### Picking one of the crystals of space group I4mm that contain carbon by its transverse speed of sound

We have 8 crystals of space group I4mm that contain carbon to choose from. We want one with a transverse speed of sound of 3.70 km/s, give or take 0.06 km/s. Each candidate is calculated in turn with PET-OMat-S in UPET 0.3.1. Earlier calculations give the mean nearest-neighbour distance of each candidate. Here they are.

```
candidate  mean nearest-neighbour distance (Å)
Hf2NbCN2                                2.2372
Ti2MoCN2                                2.0947
TaNbWC3                                 2.1968
HfTaNbC3                                2.2455
Zr2NbCN2                                2.2476
Ti7C3N4                                 2.1249
ZrHf2CN2                                2.2805
Ti2NbCN2                                2.1227
```

Among crystals of space group I4mm that contain carbon, a larger mean nearest-neighbour distance mostly goes with a lower transverse speed of sound, according to earlier results. That helps us pick the next candidate.

We start with Ti7C3N4. The result is 5.81 km/s. We are above the target. So we look for a larger mean nearest-neighbour distance. ZrHf2CN2, at 2.2805 Å, gives 3.73 km/s. This is the crystal we were looking for.